The question is which biaxial strain in the (001) plane brings the Fermi velocity of ZrN (rock salt) to 9.70 ×10⁵ m/s, within 0.02 ×10⁵ m/s. It is answered with RPBE in GPAW. Values are available at 0, +1, +2 and +3 %. Other settings have no entries.

First run: at 0 %, 9.88 ×10⁵ m/s. At the end setting of the first run, the value was too high. So the search can only move one way. +2 % comes next, with a result of 9.53 ×10⁵ m/s. Drawing a straight line through the last two results puts the target near +1.0 %. The closest setting we can use is +1 %. The result is 9.70 ×10⁵ m/s. The target is met within the tolerance. The search ends after three runs.